**Controlling the maximum zone-centre phonon frequency without LO shift of Rb3Sb (P6_3/mmc) through the strain along [1-100] under uniaxial stress**

The question addressed here was at which strain along [1-100] under uniaxial stress the maximum zone-centre phonon frequency without LO shift of Rb3Sb (P6_3/mmc) would equal 95.4 cm⁻¹ to within 0.5 cm⁻¹. It was answered with PBEsol calculations in VASP. The grid of settings comprised -4.5, -3, -1.5 and 0 % only.

The first run, at 0 %, gave 92.7 cm⁻¹. A value that was too low came from the first run, which used an extreme setting. The remaining settings all lay on one side, so -1.5 % was taken next, with a result of 95.5 cm⁻¹. The value was within the tolerance, and the search was complete after two runs.